Tuning the density of SnO2 (rutile) by biaxial strain in the (001) plane

This search varies the biaxial strain in the (001) plane for SnO2 (rutile). The target is a density of 6.974 g/cm³, give or take 0.007 g/cm³. The calculations use PBEsol in Quantum ESPRESSO. Runs are possible only at -1.5, -1, -0.5 and 0 %.

At 0 %, the first run yields 6.844 g/cm³.

So far the result is too low. Since stretching a crystal usually lowers its density, the next run uses −0.5 %. The result is 6.888 g/cm³.

A linear estimate from the last two runs points to about −1.48 %. We run at −1.5 %, the closest setting available. The result is 6.975 g/cm³.

This falls within the tolerance of the target value, 6.974 g/cm³. The search ends after three runs.

The runs appear below in the order in which they were carried out.

```
strain (%)  density (g/cm³)
0                     6.844
−0.5                  6.888
−1.5                  6.975
```